Finding the thickness of a film with (11-20) faces at which Mg2CdHgTe4 (P3m1) reaches a target electron affinity

To find the thickness of a film with (11-20) faces that gives Mg2CdHgTe4 (P3m1) an electron affinity of 3.795 eV (within 0.030 eV), I ran a series of SOGGA calculations in VASP. For the structures themselves, a relaxation with HSE06 was done first, and these calculations start from it. Runs can be set up at 4.6, 6.9, 9.2 and 11.4 Å, but not at any setting other than these.

A first run at 4.6 Å comes out at 3.280 eV.

The first run used a setting at one end of the range, and its value came out too low. That leaves only the settings on one side, so the next run uses 9.2 Å. It gives 3.790 eV.

That is within tolerance of the target, so the search stops here.